Let's find which share of Cd replaced by Sr brings the lattice parameter a of CdO (rock salt) to 4.80 Å, within 0.02 Å. The calculations use PET-OMAD-S in UPET 0.3.1. The set of possible runs is limited to 0, 25, 50, 75 and 100 %.

At 50 %, the first calculation comes out at 4.91 Å. That's over the target, and a single run doesn't show the direction. So we try 0 %, and that gives 4.70 Å. A linear estimate from the last two points puts the target near 24 %. So we go to 25 %, the closest available setting, and get 4.81 Å. This result is within the tolerance, which ends the search.